This search goes through 9 crystals that contain molybdenum for a maximum zone-centre phonon frequency without LO shift of 698 cm⁻¹, within 30 cm⁻¹. PBEsol calculations in GPAW treat one candidate at a time.

The table lists the volume per atom of each candidate, taken from earlier calculations.

| candidate | structure | volume per atom (Å³) |
|---|---|---|
| MoB4 | Immm | 8.4 |
| TaNbMo2 | Heusler | 16.3 |
| AgMo | WC type | 15.9 |
| MoSi3C4 | P3m1 | 11.0 |
| NbMoB4 | P6/mmm | 8.8 |
| ZrMoTe8 | P422 | 28.5 |
| TiIrWMo | F-43m | 15.0 |
| WMoO6 | Fm-3m | 13.6 |
| ZnMoO3 | R-3 | 10.5 |

In earlier results for crystals that contain molybdenum, volume per atom and maximum zone-centre phonon frequency without LO shift mostly move in opposite directions. A candidate with a larger volume per atom is therefore expected to have a lower maximum zone-centre phonon frequency without LO shift.

The search starts with TiIrWMo, which gives 249 cm⁻¹.

The result falls short of the target, so a crystal with a smaller volume per atom follows. MoB4, with 8.4 Å³, gives 883 cm⁻¹.

Linear estimate: a volume per atom of about 10.3 Å³. Nearest remaining candidate: ZnMoO3, at 10.5 Å³. Result: 682 cm⁻¹.

This crystal meets the target of 698 cm⁻¹, and the search ends after three runs.